## Choosing the strain along [111] under uniaxial stress that gives BaZrO3 (cubic perovskite) a wanted volume per atom

For BaZrO3 (cubic perovskite), where does the volume per atom hit 14.692 Å³, to within 0.020 Å³, as we vary the strain along [111] under uniaxial stress? We find out with PBEsol in Quantum ESPRESSO. What we have to work with is a fixed set of settings, namely -2.4, -1.2, 0, +1.2 and +2.4 %.

Beginning at 0 %, the result is 14.659 Å³. The value so far is too low, and since stretching a crystal usually gives it more volume, the next setting to try is +2.4 %, which gives 14.818 Å³. So the target lies between the results at 0 % and +2.4 %, and the next run goes at +1.2 %, in between. It gives 14.739 Å³. Here the search ends without a setting that works. The target of 14.692 Å³ lies between the results for 0 % and +1.2 %, which are neighbours among the available settings, but neither result is within the tolerance. The closer of the two is 0 %, with 14.659 Å³, and a straight line between the two results would reach the target at about +0.5 %.